The aim is to find, among 11 crystals of space group P3, a crystal whose density equals 3.202 g/cm³ to within 0.300 g/cm³. Candidates are evaluated successively by PBEsol calculations with VASP 6.6.1. The mean atomic mass of each candidate, already known, is listed below.

| candidate | mean atomic mass (u) |
|---|---|
| Y6AlGaCd2S14 | 54.3 |
| YGaIn4N6 | 58.5 |
| ZrSi3O8 | 25.3 |
| Na2PIO8 | 27.7 |
| LaYBr3Cl3 | 71.7 |
| SiGePb2O8 | 53.6 |
| Hf4TiTa5Si6 | 114.7 |
| Pd6Si2Ge | 85.3 |
| SiSn3O8 | 42.7 |
| SrLi2MgAsPO8 | 25.7 |
| Cr3Ag2TeSe4S2 | 73.3 |

Among crystals of space group P3, previous calculations indicate that a higher mean atomic mass generally accompanies a higher density, and the selection is made accordingly.

1. Calculation of the density of Cr3Ag2TeSe4S2, the first candidate, gives 6.690 g/cm³.
2. With the result too high, SiSn3O8 is selected for its lower mean atomic mass (42.7 u). Its calculated value is 3.305 g/cm³.

This crystal is therefore the one sought, and the search ends after two runs.